At which biaxial strain in the (100) plane does the band gap of SrTiSnPbO6 (I-4) reach 2.641 eV, to within 0.010 eV? Calculations with LDA in VASP 6.6.1 are used to find out. Calculations can be run only at the following settings: -1.5, -0.75, 0, +0.75 and +1.5 %.

We begin at 0 %, which gives 2.786 eV. The result exceeds the target, but it does not tell us which way to go. A second run at -0.75 % gives 2.847 eV. The last two points, joined by a straight line, reach the target at about +1.78 %. The closest available setting, +1.5 %, gives 2.635 eV. That is close enough to the target to count, and the search ends here.